Using r2SCAN+D4 in VASP, we calculate the effective electron mass of 14 crystals that contain bismuth one at a time until one comes to 0.23 mₑ, within 0.03 mₑ.

Earlier calculations provide the band gap of every candidate. We collect them in the following table.

| candidate | band gap (eV) |
|---|---|
| BiBr (C2/m) | 0.9 |
| Bi2Se3 (R-3m) | 0.7 |
| BiSbTe3 (P2/m) | 0.5 |
| Bi2O3 (Fd-3m) | 2.8 |
| BiBrO (P4/nmm) | 2.6 |
| LiBiO2 (P4mm) | 1.8 |
| Li5BiO (F-43m) | 0.5 |
| Mg3Bi2S2Cl8 (C2/m) | 2.3 |
| Cd3Bi2S2Cl8 (C2/m) | 3.0 |
| BiCl (C2/m) | 0.7 |
| BiSb3Te6 (Pm) | 0.4 |
| BiSbSe3 (R3m) | 0.4 |
| Bi2SeSCl2 (Pmc2_1) | 2.1 |
| BiSCl (Pnma) | 2.2 |

To choose the next candidate, we rely on a trend seen in earlier results for crystals that contain bismuth: a larger band gap mostly comes with a larger effective electron mass.

LiBiO2 goes first, with an effective electron mass of 0.92 mₑ. To bring the result down, we choose BiSb3Te6, whose band gap is smaller at 0.4 eV. The calculation gives 0.12 mₑ. The value is too low. Bi2Se3 has a larger band gap, namely 0.7 eV, so it comes next, giving 0.15 mₑ. Too low, so we move to a larger band gap and try BiBr (0.9 eV). Its result is 0.22 mₑ. This is the crystal we were looking for, and the search ends here.